We calculate the density of Pb2SeS (P4/mmm) with r2SCAN+rVV10 in VASP at several values of the biaxial strain in the (100) plane until it equals 8.006 g/cm³ within 0.010 g/cm³. The available settings are -0.75, 0, +0.75 and +1.5 %, and no others.

Start at 0 %, which gives 7.933 g/cm³. Value too low. Since stretching a crystal usually lowers its density, next: -0.75 %, giving 8.006 g/cm³. The target of 8.006 g/cm³ is met within the tolerance, and the search stops here.